**Setting the density of NbMo3C2N2 (P3m1) through the strain along [11-20] under uniaxial stress**

For NbMo3C2N2 (P3m1), we look for the strain along [11-20] under uniaxial stress giving a density of 8.83 g/cm³, accepting results within 0.01 g/cm³. The calculations use PBEsol in Quantum ESPRESSO. The workflow supports runs at the following settings only: -1.6, -0.8, 0, +0.8 and +1.6 %.

Starting at 0 % gives a value of 8.75 g/cm³. At this point the result is too low. It is known that stretching a crystal usually lowers its density, so the search moves to −1.6 %, obtaining 8.83 g/cm³. This meets the target of 8.83 g/cm³ within the tolerance, which concludes the search.